## The density we want: a search through crystals that contain silicon

The question is which of 10 crystals that contain silicon has a density of 9.67 g/cm³, within 0.30 g/cm³. I calculate the density with PBE in VASP, one candidate at a time.

The mean atomic mass is known for all candidates, as listed below.

| candidate | mean atomic mass (u) |
|---|---|
| HfPd4Si (Pmmn) | 105.38 |
| Ni3IrSi4 (Pmc2_1) | 60.08 |
| HfSiGe2Sn4O16 (Fmmm) | 45.11 |
| ZrFePdSi2 (I-4m2) | 61.93 |
| AgSi3 (P-6m2) | 48.03 |
| ZrSi3O8 (Fmm2) | 25.29 |
| Si6GeSn (P3m1) | 44.98 |
| SiO2 (I4_1/amd) | 20.03 |
| NbSiGeC (R3m) | 51.41 |
| Sc3Cu2AuSi3 (Amm2) | 60.35 |

Among crystals that contain silicon, a higher mean atomic mass mostly goes with a higher density, according to earlier results. That guides which candidate I try.

1. My first calculation is for Sc3Cu2AuSi3 and gives 6.14 g/cm³.
2. That is too low, so I take a crystal with a higher mean atomic mass next: HfPd4Si, whose mean atomic mass is 105.38 u. It gives 11.08 g/cm³.
3. That is too high, so I take a crystal with a lower mean atomic mass next: ZrFePdSi2, whose mean atomic mass is 61.93 u. It gives 6.93 g/cm³.

After three runs, the search ends without a match. The results so far and the rule behind the search point to a crystal with a mean atomic mass between 61.93 u and 105.38 u, but none of the untried candidates lies in that range. The closest value comes from HfPd4Si, at 11.08 g/cm³.